The task is to find the biaxial strain in the (0001) plane for which the density of Zn2TeS (R3m) equals 5.029 g/cm³, allowing 0.008 g/cm³. Runs are done with Stillinger-Weber in LAMMPS. Only -1.6, -0.8, 0, +0.8 and +1.6 % can be run, and nothing else is available.

Starting at 0 % gives 4.965 g/cm³.

The result is too low, and stretching a crystal usually lowers its density. Moved to −1.6 % accordingly, which gives 5.047 g/cm³.

Target bracketed by −1.6 % and 0 %. Run at −0.8 % in between gives 5.007 g/cm³.

Search ended without a match. The target (5.029 g/cm³) falls between the results for −1.6 % and −0.8 %, which are adjacent settings, yet both are outside tolerance. −1.6 % comes nearest with 5.047 g/cm³. Linear interpolation puts the target at roughly −1.24 %.